Which of 14 crystals that contain iron has a density of 15.9 g/cm³, give or take 0.4 g/cm³? To answer this, we calculate the density of one candidate after another, using MACE-MPA-0 in MACE 0.3.16. For each candidate we already know the mean atomic mass, as listed below.

```
candidate      structure  mean atomic mass (u)
MnFe2CoPt8          Pmm2                   149
Fe2Co3Pt3            R3m                   109
HfFeCu6Sb4          I4mm                    92
FeCoNi2             P4mm                    58
Fe2Pt3            I4/mmm                   139
TiFeSn      half-Heusler                    74
ZnFeNi2             Pmmm                    60
FeCo2WP2          Pmc2_1                    70
NbAlFe2          Heusler                    58
Fe3W          Cu3Au type                    88
FePdPt2             Pmmm                   138
NbFe3         Cu3Au type                    65
FeCoSi4             Imma                    38
FeNi            I4_1/amd                    57
```

We can guide the search with a trend seen in earlier results for crystals that contain iron: where the mean atomic mass is higher, the density is mostly higher as well. We start with NbFe3, whose density comes out as 8.6 g/cm³. Because the value is below the target, we look for a higher mean atomic mass and take FePdPt2 (138 u). Its result is 15.4 g/cm³. A straight line through the last two results puts the target at a mean atomic mass of about 143 u. Of the candidates left, Fe2Pt3 is closest, at 139 u. It gives 16.1 g/cm³. The search among the crystals is complete, since this one meets the target of 15.9 g/cm³.